Which strain along [100] under uniaxial stress gives Ta2Nb2AsP3 (Pmm2) a volume per atom of 15.98 Å³, within 0.01 Å³? We address this with PBEsol calculations in GPAW 26.7.0. Calculations are available only at -2.4, -1.2, 0, +1.2 and +2.4 %.

Our first run uses 0 % and returns 15.91 Å³. The result to date is too low. The next step follows from the fact that stretching a crystal usually gives it more volume. Setting +1.2 % gives 15.98 Å³. The target, 15.98 Å³, is thus met within the tolerance. In total the search took two runs.